**Screening of crystals of space group R3m for a target volume per atom**

The 16 candidates are crystals of space group R3m, and the aim is a volume per atom of 18.97 Å³ within 0.90 Å³. Calculations use PET-OMat-S in UPET 0.3.1, one candidate per run. The mean atomic mass of each candidate is already known and is listed below.

| candidate | mean atomic mass (u) |
|---|---|
| SiGe5Sn2 | 78.6 |
| ScAlP2 | 33.5 |
| GaInBiP | 106.1 |
| CoNi3N | 49.8 |
| In4SbAs2P | 95.2 |
| Ga3InBSb5 | 94.4 |
| HgCdTe2 | 142.1 |
| SnGeSiC | 57.9 |
| In2Au3Sb5 | 142.9 |
| GaIn2BSb4 | 99.7 |
| Nb2Si3Sn2C3 | 54.4 |
| ZnSiAs2 | 60.8 |
| Mg4Cu4Se3S5 | 46.8 |
| ScB4N5 | 15.8 |
| ZnCdO2 | 52.4 |
| Si4GeSn3C8 | 39.8 |

Previous results for crystals of space group R3m indicate that a higher mean atomic mass mostly comes with a larger volume per atom. Candidates were chosen with this in mind. First candidate: HgCdTe2. Result: 36.70 Å³. The result is too high, so a crystal with a lower mean atomic mass is taken next: ZnSiAs2, with 60.8 u. It gives 22.60 Å³. From a straight line through the two latest results, a mean atomic mass of about 39.9 u is expected to meet the target. Si4GeSn3C8, with 39.8 u, is nearest among the remaining ones. Result: 12.86 Å³. A straight line through the last two points meets the target at a mean atomic mass of about 53.0 u. ZnCdO2 is taken as nearest, at 52.4 u, and gives 14.60 Å³. The value lies below the target. A higher mean atomic mass is therefore sought, and SnGeSiC, at 57.9 u, gives 18.97 Å³. This crystal is the one sought, and the search ends.